### Finding a target formation energy among crystals that contain manganese

The task here is to find, among 10 crystals that contain manganese, a crystal whose formation energy is 0.14 eV/atom within 0.03 eV/atom. Each candidate is calculated in turn with PBEsol in Quantum ESPRESSO 7.5. We begin from the mean nearest-neighbour distance of the candidates, taken from earlier calculations and given in the table that follows.

```
candidate	mean nearest-neighbour distance (Å)
LaMnSi2 (Cmcm)	2.54
Mn5S8 (C2/m)	2.24
MnNi2Sb (Pm-3m)	2.52
MnCoSi (Pnma)	2.31
Mn3Fe4Co (C2/m)	2.41
V2MnO6 (C2/m)	1.74
NbMn2 (P6_3/mmc)	2.48
MnAuP (P-62m)	2.41
Mn2Sb (P4/nmm)	2.64
Hf2VMn4W (R-3m)	2.58
```

Earlier results for crystals that contain manganese show that those with a larger mean nearest-neighbour distance mostly have a higher formation energy. We use this to guide the choice among the candidates.

For NbMn2, the first candidate, the calculation yields -0.20 eV/atom.

We are below the target, so a crystal with a larger mean nearest-neighbour distance comes next. For Hf2VMn4W, with 2.58 Å, the value is -0.15 eV/atom.

Too low. Following the rule of thumb, we move to a larger mean nearest-neighbour distance and calculate Mn2Sb (2.64 Å), which gives 0.13 eV/atom.

With this value inside the tolerance, the search is complete after three runs, and this crystal is the one sought.